HfTaNbN3 (Imm2): locating the pressure that yields a chosen density

The question is at which pressure the density of HfTaNbN3 (Imm2) reaches 12.38 g/cm³, within 0.03 g/cm³. Calculations with PET-OMat-S in UPET are used to answer it. Only the settings 0, 4, 8 and 16 GPa were available for the calculations.

At 0 GPa, the result was 12.20 g/cm³. Since the value so far is too low and pressure raises the density, the search continued with 8 GPa. This run gave 12.54 g/cm³. A linear estimate from the last two results places the target near 4.2 GPa. The run at 4 GPa, the closest setting available, gave 12.37 g/cm³. The result agrees with the target of 12.38 g/cm³ within the tolerance, so no further runs are needed. The search took three runs.